Which of 9 crystals that contain carbon has an estimated Vickers hardness of 5.32 GPa, within 0.30 GPa? We calculate the estimated Vickers hardness for one candidate at a time with MACE-MPA-0 in MACE 0.3.16.

The formation energy of every candidate is known from earlier calculations. The table lists them.

| candidate | structure | formation energy (eV/atom) |
|---|---|---|
| Si7GeSnC7 | R3m | 0.1790 |
| Si6GeSn2C3 | Cm | 0.3441 |
| Si5GeSnC5 | P3m1 | 0.1539 |
| Si7C | P-43m | 0.1695 |
| Si22SnC | P1 | 0.0798 |
| Si6SnC | R3m | 0.2330 |
| Si2Ge2SnC | P3m1 | 0.2796 |
| Si3SnC4 | P-43m | 0.0606 |
| SiGe2C3 | Cm | 0.4662 |

In crystals that contain carbon, a higher formation energy tends to come with a lower estimated Vickers hardness. Earlier results show this, and it steers the next pick.

1. The first candidate is Si7GeSnC7. Its estimated Vickers hardness comes out as 12.47 GPa.
2. This lies above the target. We move to a higher formation energy and pick Si6GeSn2C3 (0.3441 eV/atom). It gives 5.51 GPa.

This crystal fits. No further candidate is needed.